We look for the crystal among 14 crystals of space group P4/mmm whose elastic constant C11 is 273 GPa, within 10 GPa, and calculate the elastic constant C11 of one candidate at a time with PET-OMat-S in UPET. For each candidate, earlier calculations already provide the mean nearest-neighbour distance. The following table summarises these values.

| candidate | mean nearest-neighbour distance (Å) |
|---|---|
| LaZnPt2 | 2.86 |
| Al3Cu2Ir | 2.59 |
| CsCu4As3 | 2.58 |
| Ba2TaSbO6 | 2.25 |
| Al4CuRh | 2.54 |
| SrLi4Se2I2 | 2.72 |
| Ba3CaP2O | 2.74 |
| KLaSn2Se6 | 2.89 |
| TiNbAl6 | 2.72 |
| Al5CuWMo | 2.68 |
| CaHgSn2 | 3.32 |
| TiAlN2 | 2.08 |
| TaAlRu2 | 2.67 |
| Sr2ZrMnO6 | 2.13 |

For crystals of space group P4/mmm, earlier results link a larger mean nearest-neighbour distance to a lower elastic constant C11 in most cases, and the search relies on this link.

First in line is CaHgSn2, with a calculated elastic constant C11 of 61 GPa.

Since the value is too low, the search moves to LaZnPt2, whose mean nearest-neighbour distance is smaller at 2.86 Å. Its result is 109 GPa.

The result falls short of the target. We turn to a crystal with a smaller mean nearest-neighbour distance, Al4CuRh with 2.54 Å, and obtain 183 GPa.

From the last two results, a linear estimate places the target at a mean nearest-neighbour distance of about 2.15 Å. We choose Sr2ZrMnO6, whose mean nearest-neighbour distance of 2.13 Å is nearest, and obtain 278 GPa.

This crystal fits the target of 273 GPa, and the search concludes after four runs in total.